GeO2 (P3_121): finding the share of O replaced by Se that gives a target lattice parameter c

At which share of O replaced by Se does the lattice parameter c of GeO2 (P3_121) come to 7.40 Å, within 0.09 Å? This is determined here by calculations with HSE06, carried out in the unnamed code. Runs can be performed at 0, 66.7, 83.3 and 100 %, and at no settings in between.

The search begins at 0 %, with a result of 5.70 Å. The opening run sat at one end of the available settings, and the value it produced was too low. The remaining candidates all lie on one side, so 66.7 % comes next. Its result is 6.77 Å. The direction was correct, but the step fell short. Continuing to 83.3 % gives 7.15 Å. A linear estimate from the last two results places the target near 94 %, so the next run is at 100 %, the closest available setting. It yields 7.42 Å. That value is close enough to the target of 7.40 Å, and no further runs are needed.